Calculations with r2SCAN+rVV10 in VASP are used to find the biaxial strain in the (0001) plane at which GeC (P3m1) has a mean nearest-neighbour distance of 1.868 Å, within 0.001 Å. Calculations can be carried out at -3, -2, -1 and 0 % and at no other settings.

The first run, at -1 %, gives 1.862 Å.

Because stretching a crystal usually moves its atoms apart, and the value so far is too low, the search was moved to 0 %. A value of 1.868 Å was found. The target of 1.868 Å is thereby met within the tolerance. No further runs are needed.